This page records a search for the thickness of a film with (100) faces that brings the minimum direct gap of GaAlP2 (P-4m2) to 1.357 eV (tolerance 0.030 eV), using PBEsol as implemented in GPAW. Structural relaxation was carried out beforehand with PBE, and the resulting structures were used without further change. Only the following settings can be computed: 5.8, 9.7, 13.6 and 17.5 Å.

The search begins at 5.8 Å, where the result is 0.589 eV. The value from the first run, taken at an end of the range, was too low. Since the search cannot go further in that direction, it proceeds to 9.7 Å, where the value is 1.284 eV.

Moving in the same direction, the search continues at 17.5 Å, as the previous step fell short. The result is 1.500 eV. The target lies between the results at 9.7 Å and 17.5 Å, so the next run is at 13.6 Å, which gives 1.353 eV. This agrees with the target of 1.357 eV within the tolerance, and the search ends after four runs.